To find a mean nearest-neighbour distance of 1.9043 Å, within 0.0300 Å, among 12 crystals of space group R3, we evaluate the candidates one at a time with PET-OMat-S in UPET.

The known mean atomic mass of the candidates is collected in the following table.

| candidate | mean atomic mass (u) |
|---|---|
| Ag6MoSiO8 | 56.20 |
| Si7Sn | 39.41 |
| Ru4Te5Se3 | 106.60 |
| Pt4SiGe3 | 128.29 |
| MgTi2NiO6 | 27.47 |
| TaWMoAs3 | 114.25 |
| TiFe2RuO6 | 35.66 |
| TiV2RuO6 | 34.68 |
| Ge7C5 | 47.37 |
| TiIn3O6 | 48.83 |
| YFeBi2O6 | 65.87 |
| Na2BiSbO6 | 47.27 |

Earlier results indicate that, within crystals of space group R3, the mean nearest-neighbour distance is mostly larger where the mean atomic mass is higher. This trend guides the selection. The search starts with TiV2RuO6, whose mean nearest-neighbour distance comes out at 1.9975 Å. Since the value is too high, the search moves to MgTi2NiO6, whose mean atomic mass is lower at 27.47 u. Its result is 1.9146 Å. This crystal is the one the search looks for, so the search ends.